The target is a Debye temperature of 242 K, with a tolerance of 10 K, among 13 crystals of space group C2/c. Each candidate is calculated separately with SevenNet-0 in SevenNet. Here is the mean nearest-neighbour distance of each candidate, taken from earlier calculations:

```json
[
  {"candidate": "Sr2TeO5", "mean nearest-neighbour distance (Å)": 2.09},
  {"candidate": "FeSO4F", "mean nearest-neighbour distance (Å)": 1.62},
  {"candidate": "YScSi2O7", "mean nearest-neighbour distance (Å)": 1.74},
  {"candidate": "CeSnO4", "mean nearest-neighbour distance (Å)": 2.11},
  {"candidate": "ZnCdSi2O6", "mean nearest-neighbour distance (Å)": 1.74},
  {"candidate": "LaScHf2O7", "mean nearest-neighbour distance (Å)": 2.02},
  {"candidate": "BaCuAgO2", "mean nearest-neighbour distance (Å)": 2.06},
  {"candidate": "Li6Hf2Se7", "mean nearest-neighbour distance (Å)": 2.60},
  {"candidate": "SrZnSi2O6", "mean nearest-neighbour distance (Å)": 1.76},
  {"candidate": "Ba2TeO5", "mean nearest-neighbour distance (Å)": 2.13},
  {"candidate": "Ca2TeO5", "mean nearest-neighbour distance (Å)": 2.05},
  {"candidate": "Na3ICl2", "mean nearest-neighbour distance (Å)": 2.88},
  {"candidate": "LaNbSe4", "mean nearest-neighbour distance (Å)": 2.58}
]
```

The choice follows a trend seen in earlier results for crystals of space group C2/c: those with a larger mean nearest-neighbour distance mostly have a lower Debye temperature. I started with Ca2TeO5 and got a Debye temperature of 461 K. Too high. The next candidate is Li6Hf2Se7, whose mean nearest-neighbour distance is larger at 2.60 Å, and it gives 241 K. The value is acceptably close to 242 K, which makes this crystal the answer.